Finding the biaxial strain in the (001) plane that gives NaAs3H2O9 (P-1) a target in-plane stress

This workflow looks for the biaxial strain in the (001) plane that brings the in-plane stress of NaAs3H2O9 (P-1) to -1.0 GPa, with a tolerance of 0.1 GPa. The calculations use SevenNet-l3i5+D3(BJ) in SevenNet. No run can be made at settings other than -1, -0.5, +0.5 and +1 %.

The search starts at +0.5 %, where the result is 0.4 GPa. Because more stretching needs more tensile stress, and the value so far is too high, the workflow moves to -0.5 %. This run gives -0.5 GPa.

From the last two runs, a linear estimate puts the target at about -1.06 %. The run is made at -1 %, the nearest available setting, and gives -1.0 GPa. The target of -1.0 GPa is reached at -1 %, where the result is -1.0 GPa.